**Biaxial strain in the (0001) plane as a control on the mean nearest-neighbour distance of TiTe2 (CdI2 type)**

Calculations with r2SCAN+D3(BJ) in VASP are used to determine the biaxial strain in the (0001) plane at which TiTe2 (CdI2 type) has a mean nearest-neighbour distance of 2.757 Å, to within 0.001 Å. It should be kept in mind that the calculations were restricted to -2.4, -1.6, -0.8 and 0 %.

A first calculation at 0 % gives a value of 2.762 Å. The current value is too high, and the physics offers a clear guide here: stretching a crystal usually moves its atoms apart. Following this, the search turns to -1.6 %, where the value is 2.752 Å. The last two runs, joined by a straight line, point to roughly -0.80 %. At -0.8 %, the closest setting available, the value is 2.757 Å. With the result now inside the tolerance, the search ends. It required three runs in all.